## A search of films with (110) faces for a specified ionisation energy

We sought, among 11 films with (110) faces, a crystal with an ionisation energy of 6.0 eV to within 0.1 eV. Candidates were calculated one after another with r2SCAN using the unnamed code. The mean nearest-neighbour distance of each candidate, known from earlier calculations, is listed in the following table.

\begin{tabular}{lrrr}
\hline
candidate & crystal structure & film & mean nearest-neighbour distance (Å) \\
\hline
Li5Zn7Ag2P7(110) & – & 14 Å, Ag at the surface & 2.4541 \\
NiWO4(110) & P2/c & 10.6 Å & 1.8635 \\
Sr2HfSiO6(110) & Fm-3m & 10.9 Å & 1.9667 \\
GaN(110) & zinc blende & 11.1 Å & 1.9107 \\
HfSiO4(110) & I4\_1/amd & 9.4 Å & 1.7111 \\
ZnCdO2(110) & P4/mmm & 11.5 Å & 2.1790 \\
KNaSe(110) & half-Heusler & 12.9 Å & 3.0524 \\
CdSiP2(110) & I-42d & 6.0 Å & 2.2806 \\
HfTiNi2Sn2(110) & Pmn2\_1 & 3.8 Å & 2.3914 \\
SnSeS(110) & Imma & 10.6 Å & 2.5711 \\
La2SeNF(110) & C2/m & 15.1 Å & 2.4586 \\
\hline
\end{tabular}

Earlier results for films with (110) faces show that those with a larger mean nearest-neighbour distance mostly have a lower ionisation energy. This trend was used to guide the choice among the candidates. The first candidate, Li5Zn7Ag2P7(110), gives an ionisation energy of 4.7 eV. With the value below the target, the search moved to ZnCdO2(110), a crystal with a smaller mean nearest-neighbour distance (2.1790 Å), which gives 4.6 eV. The value for ZnCdO2(110) departs further from the target, against the expected trend, so the mean nearest-neighbour distance evidently does not determine the outcome alone. As the result falls short of the target, we turned to a crystal with a smaller mean nearest-neighbour distance, namely NiWO4(110) (1.8635 Å), which yields 7.8 eV. Fitting a straight line to the last two points, the target corresponds to a mean nearest-neighbour distance near 2.0410 Å. Sr2HfSiO6(110), at 1.9667 Å, is the nearest candidate left and yields 5.3 eV. Linear estimation from the two most recent results points to a mean nearest-neighbour distance of about 1.9378 Å. Among the remaining crystals, GaN(110), with 1.9107 Å, is closest and gave 5.9 eV. This agrees with the target of 6.0 eV within the tolerance, so this crystal is the one sought, identified after five runs.